Here we search for the share of La replaced by Y that gives LaAlO3 (cubic perovskite) a mean nearest-neighbour distance of 2.0422 Å, within 0.0030 Å, using PBEsol in the unnamed plane-wave code. Only the settings 0, 25, 50, 75 and 100 % are available for runs.

At 75 %, the first result is 2.0008 Å. That is too low, and one run does not show which way to go, so we try 100 %. It gives 1.9900 Å. Wrong direction. Going to the other side, at 50 %, gives 2.0135 Å. Closer, but not there yet, so the next run goes on to 25 %: 2.0282 Å. A straight line through the last two runs reaches the target at about 1 %. The nearest available setting is 0 %, which gives 2.0421 Å. This meets the target within the tolerance, and the search ends.